Finding the pressure at which ZnTe (wurtzite) reaches a given mean nearest-neighbour distance

Question: which pressure gives ZnTe (wurtzite) a mean nearest-neighbour distance of 2.5575 Å, to within 0.0050 Å? Runs with VASP 6.6.1 at the PBEsol level settle it. The calculations are limited to 0, 2, 4 and 6 GPa.

First result: 2.6272 Å, at 0 GPa. The current value is too high. Pressure usually brings the atoms closer together, so 4 GPa is the next choice, and it gives 2.5686 Å.

Still short of the target after the last step, we go further to 6 GPa, which yields 2.5452 Å. Neither 4 GPa nor 6 GPa, which are neighbours among the available settings, gives a result within tolerance, although 2.5575 Å lies between the two. The nearest result is 2.5686 Å, from 4 GPa. Interpolating linearly gives about 4.9 GPa.